We want the share of Ga replaced by Al that brings the lattice parameter c of GaCuS2 (R-3m) to 20.63 Å, allowing 0.01 Å either way. Calculations with HSE06 in the unnamed code settle this. Calculations are only available at the following settings: 0, 33.3, 66.7 and 100 %.

The starting point is 0 %, with a result of 20.66 Å. A first run at the outermost setting gave a value that was too high. The only way to go from there is toward the other end, so we tried 66.7 % next and got 20.60 Å. A straight line through the last two runs reaches the target at about 33 %. The nearest available setting is 33.3 %, which gives 20.63 Å. This is close enough to the target of 20.63 Å, and the search ends after three runs.